To see at which biaxial strain in the (001) plane MgNiO2 (C2/m) attains a volume per atom of 9.27 Å³, within 0.01 Å³, we run a sequence of calculations with rigid-ion Morse in LAMMPS 22 Jul 2025. We should keep in mind that runs can only be made at the following settings: -0.75, 0, +0.75 and +1.5 %.

Starting at +1.5 %, we find 9.55 Å³. The value so far is too high. Since stretching a crystal usually gives it more volume, the next setting should lie on the side this indicates, and so we take +0.75 %, which gives 9.45 Å³.

From a linear estimate based on the last two runs, the target should lie near −0.60 %. The run at −0.75 %, as close as the settings allow, gives 9.27 Å³. That lies within the tolerance of the target, so the search ends here.

For reference, all of these runs are collected here in the order they were carried out.

\begin{tabular}{lr}
\hline
strain (\%) & volume per atom (Å³) \\
\hline
1.5 & 9.55 \\
0.75 & 9.45 \\
-0.75 & 9.27 \\
\hline
\end{tabular}